Which of the crystals that contain boron has the wanted maximum zone-centre phonon frequency without LO shift

The task is to find, among 11 crystals that contain boron, a crystal with a maximum zone-centre phonon frequency without LO shift of 688 cm⁻¹, to within 20 cm⁻¹. Each candidate is calculated separately with vdW-DF-C09 in SIESTA.

Earlier calculations provide a useful starting point. The table lists the volume per atom of every candidate.

| candidate | structure | volume per atom (Å³) |
|---|---|---|
| GaBP2 | P3m1 | 16.006 |
| AlBSbN | P-6m2 | 16.491 |
| InBSbN | P3m1 | 17.527 |
| BN | P-6m2 | 8.433 |
| ZrHfB2 | P4/mmm | 14.155 |
| B2SbN | P-6m2 | 14.815 |
| BSbP2 | P3m1 | 17.906 |
| InBN2 | P3m1 | 10.586 |
| GaBP2 | R3m | 16.026 |
| B2AsN | P-6m2 | 12.910 |
| InBSbP | R3m | 22.118 |

For crystals that contain boron, earlier results suggest a pattern. Where the volume per atom is larger, the maximum zone-centre phonon frequency without LO shift is mostly lower. We let this guide the search.

First in line is GaBP2 (R3m). The calculated maximum zone-centre phonon frequency without LO shift is 723 cm⁻¹.

That is too high, so next we pick a crystal with a larger volume per atom: AlBSbN, at 16.491 Å³. It gives 916 cm⁻¹.

The rule of thumb fails for AlBSbN. Its result lies further from the target, so the volume per atom does not tell the whole story. We go on. We are above the target, so the next crystal should have a larger volume per atom. BSbP2 fits, with 17.906 Å³, and gives 794 cm⁻¹.

Too high. To bring the value down, we move to a larger volume per atom. The next candidate is InBSbP with 22.118 Å³, and it gives 679 cm⁻¹.

This is within the tolerance of the target, so this crystal is the one we were looking for.